At what share of Ba replaced by Sr does Ba3Nb2O8 (R-3m) have a mean nearest-neighbour distance of 2.0300 Å, within 0.0020 Å? This is determined by calculation, using r2SCAN in VASP. Only the settings 0, 33.3, 66.7 and 100 % are available for calculation.

At 100 % the result is 1.9878 Å. The initial run was made at a limit of the range, and its value is below the target. With only one side left to explore, the next run is 66.7 %. The result is 1.9968 Å. The change was in the right direction but insufficient, so we went on to 33.3 %, which gives 2.0085 Å. Moving the right way, but not far enough: the search continued to 0 %, giving 2.0299 Å. The result is within tolerance of the target of 2.0300 Å, and the search closes here.